# Looking through crystals of space group P2/m for the right volume per atom

Which of 12 crystals of space group P2/m has a volume per atom of 7.94 Å³, to within 0.50 Å³? We calculate the volume per atom for one candidate at a time, using SevenNet-l3i5 in SevenNet 0.13.0. We can make use of the mean atomic mass, which is known for every candidate and given in this table.

<table>
<tr><th>candidate</th><th>mean atomic mass (u)</th></tr>
<tr><td>Hf2TiVO8</td><td>48.65</td></tr>
<tr><td>GaCd4CuO6</td><td>56.58</td></tr>
<tr><td>VAlCd4O8</td><td>46.83</td></tr>
<tr><td>TaWMo2</td><td>139.17</td></tr>
<tr><td>Zr2HfGeO8</td><td>46.80</td></tr>
<tr><td>ReMoSe2C2</td><td>77.35</td></tr>
<tr><td>Fe2CoNi</td><td>57.33</td></tr>
<tr><td>ZrPdTe2S2</td><td>86.16</td></tr>
<tr><td>YScGaInN4</td><td>46.80</td></tr>
<tr><td>GaInSe2</td><td>85.62</td></tr>
<tr><td>MnWB8</td><td>32.53</td></tr>
<tr><td>ZrVMo2</td><td>83.52</td></tr>
</table>

For crystals of space group P2/m, earlier results suggest that the volume per atom is mostly larger where the mean atomic mass is higher. This is our guide in choosing the next candidate.

The first candidate is VAlCd4O8. Its volume per atom comes out as 12.03 Å³. We are above the target, so we go to MnWB8, whose mean atomic mass is lower at 32.53 u. This gives 8.16 Å³. That is close enough to the target of 7.94 Å³, so the search ends with this crystal.